Searching among crystals of four elements for a crystal with a chosen band gap

Among 10 crystals of four elements, one with a band gap of 1.12 eV within 0.20 eV is sought. The calculations use B3LYP in VASP, one candidate at a time. Before these calculations, all structures were relaxed with PBEsol. Known values of mean atomic mass for the candidates are collected below.

```
candidate   structure  mean atomic mass (u)
ScGaBi2O6          R3                    63
Hf2TiSnO8        Immm                    54
RbLiBrCl          R3m                    52
ZrHfTi2O8          Cm                    41
MgCr4CdSe8      F-43m                    70
Y2Sc3GaN6        P3m1                    39
AlGaInSb3        P3m1                    96
CdHg2Te2Se       P3m1                   141
Sr2ZrSnO6       Fm-3m                    48
Sc5Al2InN8       Cmm2                    32
```

Guiding the choice is a rule from earlier results for crystals of four elements: as mean atomic mass rises, band gap mostly falls. The first candidate is Sr2ZrSnO6, with a band gap of 6.33 eV. Since the result is above the target, CdHg2Te2Se is chosen next for its higher mean atomic mass of 141 u. Its result is 0.51 eV. Since the result is too low, AlGaInSb3 is chosen next for its lower mean atomic mass of 96 u, and it gives 0.87 eV. Next, ScGaBi2O6 is chosen, since its mean atomic mass of 63 u lies nearest to the 65 u given by a straight line through the last two results. It gives 4.68 eV. Too high. Next is MgCr4CdSe8, whose mean atomic mass of 70 u is higher, with a result of 1.91 eV. With five runs completed, the search comes to an end without finding the wanted crystal. Both the results and the rule behind the search point to a mean atomic mass between 70 u and 96 u. Among the candidates not yet computed, none has a value in that interval. The best result remains AlGaInSb3's, with 0.87 eV.